Searching crystals of space group Pm for a given band gap

Among 13 crystals of space group Pm, one is sought whose band gap is 1.052 eV, within 0.060 eV. Each candidate is calculated in turn, using PBEsol+D3(BJ) in GPAW. The crystal structures had been relaxed with r2SCAN before these calculations.

For each candidate, the known mean atomic mass is listed below.

| candidate | mean atomic mass (u) |
|---|---|
| ZnCd3Se4 | 89.81 |
| ZnCd3TeSe2S | 90.03 |
| Ga4Sb2AsP | 78.54 |
| Al2Tl2SbAsP2 | 90.17 |
| MgZn3O4 | 35.56 |
| MgZn3Se3S | 61.18 |
| In4Sb2AsP | 101.09 |
| ZnGa2In2CdO8 | 48.20 |
| Bi2SbAs5Te6 | 119.99 |
| Zn2SeS | 60.45 |
| Al4Sb2AsP | 57.17 |
| Bi3As5Te6 | 126.22 |
| Al3Ga3In2N8 | 39.49 |

The choice is guided by earlier results. For crystals of space group Pm, those with a higher mean atomic mass mostly show a smaller band gap. The search starts with Bi3As5Te6. It gives 0.000 eV. This lies below the target. A crystal with a lower mean atomic mass is tried next: Ga4Sb2AsP, at 78.54 u. The result is 0.000 eV. This falls short of the target. The next crystal, MgZn3O4, has a lower mean atomic mass of 35.56 u. Its result is 1.233 eV. On a straight line through the last two points, the target lies at a mean atomic mass of about 41.87 u. Al3Ga3In2N8, with 39.49 u, is nearest among those left. Its result is 1.071 eV. The value is close enough to 1.052 eV. This crystal is therefore the answer.